We vary the pressure for Ca2TaAlO6 (I4/m). The goal is a minimum direct gap of 4.248 eV, within 0.010 eV. The calculations use RPBE in SIESTA 5.4.2. The atomic positions and cells had already been relaxed with LDA. The calculations can be done only at 0, 4, 8, 12 and 16 GPa.

We begin with 0 GPa. This gives 4.198 eV. The first run sits at one end of the available settings. Its value is too low. Settings on one side remain to be tried. Next comes 8 GPa, with a result of 4.308 eV. Draw a straight line through the last two results. It meets the target near 3.6 GPa. The closest setting we can use is 4 GPa, which gives 4.254 eV. The result agrees with 4.248 eV within the tolerance. The search ends after three runs.